The aim of this part of the work was to locate the pressure for which the lattice parameter c of GaB2PN2 (P3m1) equals 7.4114 Å within a tolerance of 0.0060 Å. The calculations were carried out with MACE-MPA-0 in MACE. Since runs are possible only at 0, 4, 8, 12 and 16 GPa, the answer is restricted to these values.

The search started from 0 GPa, which gives a value of 7.5062 Å. It is known that pressure usually shortens the lattice parameters. As the current result was too high, this pointed to 8 GPa as the next setting, and the run there gave 7.4390 Å. The straight line defined by the last two results crosses the target at approximately 11.3 GPa, so the next run was made at 12 GPa, the nearest available setting. It yields 7.4095 Å. The result is thus within the tolerance, and the search concluded after three runs in total.